Which of 13 crystals that contain zinc has a volume per atom of 13.361 Å³, within a tolerance of 0.600 Å³? To answer this, the volume per atom of individual candidates is calculated in turn with PBEsol in the unnamed plane-wave code.

The following table lists the known mean atomic mass of each candidate.

| candidate | mean atomic mass (u) |
|---|---|
| Mg2ZnCd3O6 (Cm) | 45.6 |
| Mg2ZnPb2 (P2/c) | 105.7 |
| BaZnF4 (Cmc2_1) | 46.5 |
| Ca5Zn2O7 (C2/m) | 31.7 |
| Zn2CuPd (P4/mmm) | 75.2 |
| Mn2ZnNi3 (P4/mmm) | 58.6 |
| ZnAlGaO4 (R3m) | 32.3 |
| ZnTe (zinc blende) | 96.5 |
| LaZn3 (Cu3Au type) | 83.8 |
| Zn2HgSn (Cm) | 112.5 |
| MgZnHgTe3 (Imm2) | 112.2 |
| Zn5HgTe3Se3 (P3m1) | 95.6 |
| ZnCdHgSe3 (P3m1) | 102.5 |

In selecting candidates, use is made of the observation, based on earlier results for crystals that contain zinc, that a higher mean atomic mass is mostly associated with a larger volume per atom.

The search begins with ZnCdHgSe3, for which the calculation gives 26.381 Å³.

To lower the result, a candidate with a lower mean atomic mass is selected, namely BaZnF4 (46.5 u). It yields 14.749 Å³.

The straight line defined by the last two results reaches the target at a mean atomic mass of approximately 39.8 u. The next calculation is therefore made for Mg2ZnCd3O6, whose mean atomic mass of 45.6 u is closest, and gives 13.860 Å³.

The deviation from the target lies within the tolerance. This crystal is accordingly the one sought, found after three runs.